Zr2SN2 (P-3m1): the biaxial strain in the (0001) plane is sought at which the density equals 5.60 g/cm³ within 0.01 g/cm³. Runs use PET-MAD-S 1.6 in UPET. Runs are available only at -1, 0, +1 and +2 %.

Starting at 0 %, the calculation gives 5.53 g/cm³. The last result was too low. Given that stretching a crystal usually lowers its density, −1 % is chosen next. It yields 5.60 g/cm³. This is within tolerance. The search ends.